## Finding the biaxial strain in the (001) plane at which BaZnSeO (Pm) reaches a wanted strain normal to the plane

At which biaxial strain in the (001) plane does the strain normal to the plane of BaZnSeO (Pm) reach -1.7 %, within 0.3 %? We answer this with PBE calculations in the unnamed code. Runs can be performed at -3, -1.5, +1.5 and +3 %, but not at any intermediate setting.

A first run at -1.5 % gives 1.6 %. Given that a crystal that is stretched in a plane usually gets thinner across it, we step from a result that is too high to +1.5 %. There we find -1.6 %. This lies within the tolerance, which completes the search.